# Search over biaxial strain in the (0001) plane for a chosen volume per atom of ZnSe (P6_3mc)

At which biaxial strain in the (0001) plane does the volume per atom of ZnSe (P6_3mc) come to 23.295 Å³, within 0.080 Å³? Calculations with PBEsol in GPAW 26.7.0 answer this. The data set covers 0, +1.2, +2.4 and +3.6 % and no intermediate settings.

The first run, at 0 %, gives 22.319 Å³. So far the result is too low, and stretching a crystal usually gives it more volume. This points to +2.4 % as the next setting. It gives 23.056 Å³.

A linear estimate from the previous two runs gives about +3.2 %. Next comes +3.6 %, the nearest available setting, with 23.431 Å³. Between +2.4 % and +3.6 %, two neighbouring settings, the results bracket 23.295 Å³, but neither is within the tolerance. +3.6 % is the nearer of the pair and gives 23.431 Å³. Drawing a straight line between the two results suggests that the target would be reached at about +3.2 %.